A wanted minimum direct gap among crystals that contain oxygen

We calculate the minimum direct gap of 15 crystals that contain oxygen one after another, with PBE in VASP, until one lands within 0.1 eV of 2.0 eV.

Already known for each candidate is the mean atomic mass, listed here:

| candidate | structure | mean atomic mass (u) |
|---|---|---|
| Rb6IClO2 | P4/mmm | 70.72 |
| LiNO3 | R-3c | 13.79 |
| CrMoTeO9 | Amm2 | 34.96 |
| TaVO5 | P2/m | 44.56 |
| NbAlSn2O6 | P4/mmm | 45.33 |
| NaTi2BiO6 | C2/m | 42.37 |
| ZrMoH2O6 | R-3 | 28.52 |
| AlInO3 | R-3c | 37.96 |
| ScAlSi2O7 | C2 | 21.83 |
| Sr2SnPbO6 | I4/m | 59.71 |
| ZrTiPb2O6 | R3m | 64.95 |
| Li2AlGaO4 | C222_1 | 21.82 |
| LiMg6GaO8 | P4/mmm | 21.91 |
| Sc2O3 | R3m | 27.58 |
| Sc2ZrPbO6 | P4/mmm | 48.43 |

The choice follows a trend seen in earlier results for crystals that contain oxygen. Those with a higher mean atomic mass mostly have a smaller minimum direct gap.

1. The first calculation treats Rb6IClO2 and yields 0.5 eV.
2. The value is too low. Next comes Sc2ZrPbO6, with a lower mean atomic mass of 48.43 u, and it gives 1.2 eV.
3. The last two results, joined by a straight line, call for a mean atomic mass near 22.96 u. Among the candidates left, LiMg6GaO8 at 21.91 u comes nearest and gives 2.9 eV.
4. A straight line through the last two results puts the target at a mean atomic mass of about 35.95 u. Of the remaining candidates, CrMoTeO9 comes closest (34.96 u) and gives 0.4 eV.
5. The linear estimate from the last two results is a mean atomic mass of about 26.61 u. The nearest remaining candidate is Sc2O3, at 27.58 u, which gives 3.6 eV.
6. A linear estimate points to a mean atomic mass of roughly 31.27 u. The closest remaining candidate is ZrMoH2O6, with 28.52 u. It yields 1.9 eV.

That is within the tolerance, so this crystal is the one sought. The search stops here.